Task: find which of 8 crystals of space group Pn-3m has a density of 5.1 g/cm³, within 0.2 g/cm³. Density is calculated one candidate at a time with LDA in VASP.

Known mean atomic mass for all candidates is listed below.

```
candidate  mean atomic mass (u)
Ag2S                      82.60
Li2O3                     12.38
Ag2Se                     98.24
Hg2O                     139.06
Cu2O                      47.70
NaLi3O2                   12.63
Ag2O                      77.25
Cu2O3                     35.02
```

The choice is guided by earlier results for crystals of space group Pn-3m: where the mean atomic mass is higher, the density is mostly higher as well.

The search starts with Ag2O: density is 7.7 g/cm³. The result is above target. Next is Cu2O3, with a lower mean atomic mass of 35.02 u, giving 6.0 g/cm³. Linear estimate: mean atomic mass near 12.66 u. The nearest remaining candidate, NaLi3O2 at 12.63 u, gives 2.2 g/cm³. The results and the guiding rule place the required mean atomic mass between 12.63 u and 35.02 u, for a target of 5.1 g/cm³. No remaining candidate has a mean atomic mass in that range, so the search ends here. The nearest value obtained was 6.0 g/cm³, for Cu2O3.